## Searching among films with (010) faces for a given surface energy

The goal is a crystal with a surface energy of 1.057 J/m², within 0.030 J/m², from among 14 films with (010) faces. Each candidate is computed separately using PET-MAD-S 1.6+D3(BJ) in UPET.

Earlier calculations provide the following mean nearest-neighbour distance for the candidates.

<table>
<tr><th>candidate</th><th>crystal structure</th><th>film</th><th>mean nearest-neighbour distance (Å)</th></tr>
<tr><td>In3AsP2(010)</td><td>Imm2</td><td>12.8 Å</td><td>2.5434</td></tr>
<tr><td>ZnCd2Te3(010)</td><td>Imm2</td><td>20.2 Å</td><td>2.6892</td></tr>
<tr><td>Al2In2BAs5(010)</td><td>Cm</td><td>6.0 Å</td><td>2.3259</td></tr>
<tr><td>AlGa2As3(010)</td><td>Cmc2_1</td><td>3.5 Å</td><td>2.3995</td></tr>
<tr><td>BaGa2As2(010)</td><td>P2_1/c</td><td>10.1 Å</td><td>2.5675</td></tr>
<tr><td>Al2In2AsN3(010)</td><td>Cm</td><td>7.0 Å</td><td>1.9783</td></tr>
<tr><td>RbInBr4(010)</td><td>P2_1/c</td><td>3.6 Å</td><td>2.7194</td></tr>
<tr><td>LaNbO4(010)</td><td>C2/c</td><td>5.7 Å</td><td>1.9287</td></tr>
<tr><td>Si2GeN4(010)</td><td>P2_1/m</td><td>4.4 Å</td><td>1.6893</td></tr>
<tr><td>GaAlAs2(010)</td><td>Cm</td><td>7.9 Å</td><td>2.4184</td></tr>
<tr><td>GaB2AsN2(010)</td><td>Cm</td><td>7.5 Å</td><td>1.6773</td></tr>
<tr><td>Zn3TeSeS(010)</td><td>Cm</td><td>8.2 Å</td><td>2.3578</td></tr>
<tr><td>Cd2HgTe2Se(010)</td><td>Imm2</td><td>9.2 Å</td><td>2.7011</td></tr>
<tr><td>AlGaSe3(010)</td><td>Cm</td><td>7.6 Å</td><td>2.3666</td></tr>
</table>

In earlier results for films with (010) faces, the mean nearest-neighbour distance and the surface energy mostly move in opposite directions: a larger mean nearest-neighbour distance comes with a lower surface energy. The search uses this.

For the first candidate, In3AsP2(010), the calculated surface energy is 0.852 J/m². The value lies below the target. Next comes AlGa2As3(010), which has a smaller mean nearest-neighbour distance, namely 2.3995 Å, and gives 0.645 J/m². The rule of thumb fails for AlGa2As3(010), whose result moved away from the target. The mean nearest-neighbour distance is therefore only a partial guide, and the search continues. Since the value is too low, the search moves to a smaller mean nearest-neighbour distance. Al2In2BAs5(010), with 2.3259 Å, gives 0.829 J/m². The result falls short of the target. The next candidate should have a smaller mean nearest-neighbour distance, and Al2In2AsN3(010), at 1.9783 Å, is chosen. It yields 1.069 J/m². The result matches the target of 1.057 J/m² within the tolerance. This crystal is the one looked for.